## Candidates from films with (010) faces that contain sulfur for a given electron affinity

Target: an electron affinity of 4.0 eV, within 0.1 eV, for one of 14 films with (010) faces that contain sulfur. Calculations are done one at a time with PBEsol in Quantum ESPRESSO.

Earlier calculations give the band gap of each candidate:

| candidate | crystal structure | film | band gap (eV) |
|---|---|---|---|
| SrSO3(010) | P2_1/m | 5.3 Å | 4.318 |
| Ge3Sn2Te3S2(010) | Cm | 8.3 Å | 0.708 |
| Hf3Sn3S4O8(010) | – | 7 Å, S at the surface | 1.292 |
| BiSbTe2S(010) | Pm | 14.7 Å | 0.493 |
| Al2GaInS6(010) | Cm | 5.5 Å | 1.842 |
| La2S2O(010) | Pnma | 6.1 Å | 2.017 |
| BaSnS2(010) | P2_1/c | 6.0 Å | 1.947 |
| As2Te2S(010) | Cm | 3.9 Å | 1.213 |
| K2SCl2O5(010) | – | 11 Å, S at the surface | 3.462 |
| KHS(010) | P2_1/m | 9.7 Å | 3.151 |
| ZrTiS4(010) | P2_1/m | 7.3 Å | 0.929 |
| Pb5SeS4(010) | Immm | 5.9 Å | 1.373 |
| ZnSiS3(010) | Cc | 22.2 Å | 1.684 |
| BaSeS(010) | Cc | 7.2 Å | 1.095 |

For films with (010) faces that contain sulfur, earlier results link a larger band gap with a smaller electron affinity in most cases. Candidates are picked with this in mind.

For BaSeS(010), taken first, the electron affinity is 2.6 eV. The result lies below the target. The next candidate therefore has a smaller band gap: BiSbTe2S(010), at 0.493 eV, which gives 4.4 eV. Drawing a straight line through the two latest points gives a band gap of roughly 0.627 eV. Ge3Sn2Te3S2(010), with 0.708 eV, is nearest and yields 4.0 eV. Match found. The search ends with this crystal.